We have 12 crystals of the CsCl type and want one whose linear thermal expansion coefficient at 300 K is 11 ×10⁻⁶/K, give or take 1 ×10⁻⁶/K. The linear thermal expansion coefficient at 300 K is calculated with UPET at the PET-OMAD-S level, one crystal at a time. Before we begin, it helps to look at the shear modulus of each candidate, known from earlier calculations.

```
candidate  shear modulus (GPa)
VW                        61.3
YIr                       27.6
OsSi                     134.8
LuAu                      34.3
CsCl                      10.5
NbW                       62.8
ReW                       91.3
LuRu                      52.9
CaTl                      15.8
GaIr                      72.2
ScCd                      29.8
TaW                       59.1
```

In earlier results for crystals of the CsCl type, the shear modulus and the linear thermal expansion coefficient at 300 K mostly move in opposite directions, with a higher shear modulus going with a smaller linear thermal expansion coefficient at 300 K. This tells us which candidate to pick.

The first candidate is OsSi. Its linear thermal expansion coefficient at 300 K comes out as 8 ×10⁻⁶/K. We are below the target, so we go to ReW, whose shear modulus is lower at 91.3 GPa. This gives 7 ×10⁻⁶/K. Against the rule of thumb, ReW takes us further from the target. This shows that shear modulus is not the only thing that matters, but we continue. Since the value is too low, we look for a lower shear modulus. NbW has 62.8 GPa, and its result is 6 ×10⁻⁶/K. For NbW, the result moved away from the target, not towards it. The shear modulus clearly does not tell the whole story, so the search goes on. Since the value is too low, we look for a lower shear modulus. LuRu has 52.9 GPa, and its result is 10 ×10⁻⁶/K. That falls within the tolerance, so the search among the crystals is complete.